### The electron affinity of films that contain tin: locating a crystal with a wanted value

The task is to find which of 9 films that contain tin has an electron affinity of 4.37 eV, within 0.07 eV. For this, the electron affinity of one candidate after another is calculated with HSE06, using the unnamed code. The crystal structures used here had been relaxed beforehand with a different method, PBE.

Before the search is started, the known values of band gap for the candidates are listed, taken from earlier calculations.

```
candidate          crystal structure                    film  band gap (eV)
Mg2TiSnO6(0001)                    –  9 Å, Sn at the surface          3.591
Sn4PbTe2S3(11-20)                R3m                   8.6 Å          1.417
MgSnO3(11-20)                    R-3                   5.3 Å          3.495
SnO2(100)                   P4_2/nmc                  10.8 Å          1.629
Sr2HfSnO6(100)                  I4/m                   8.7 Å          3.953
HfSnO4(010)                     Cmmm                   6.9 Å          4.226
ZnSnN2(100)                   Pca2_1                  14.8 Å          0.654
Mg2SnO4(100)                    Pbam                  10.4 Å          3.289
RbTlSnF6(11-20)                 P3m1                  12.4 Å          6.204
```

For films that contain tin, the band gap and the electron affinity have mostly moved in opposite directions in earlier results: a larger band gap went with a smaller electron affinity. The next candidate is chosen on this basis. First, RbTlSnF6(11-20) is calculated, and a value of 2.42 eV is found. The result lies below the target. For this reason Mg2SnO4(100) is taken next, as its band gap is smaller (3.289 eV). A value of 4.38 eV is obtained. The target, 4.37 eV, is met within the tolerance, so the search ends with this crystal after two runs.